This entry determines the biaxial strain in the (10-10) plane at which NiPd (WC type) attains a volume per atom of 13.240 Å³, within a tolerance of 0.020 Å³. The calculations use PBE and were run in VASP. It should be understood that results can be obtained solely at -1.5, -0.75, 0, +0.75 and +1.5 %.

The first run, at 0 %, gives 13.401 Å³.

At this stage the result is too high. It is known that stretching a crystal usually gives it more volume, and the search therefore moves to −1.5 %, where the value is 13.234 Å³.

This result agrees with the target of 13.240 Å³ within the tolerance, and the search ends after two runs.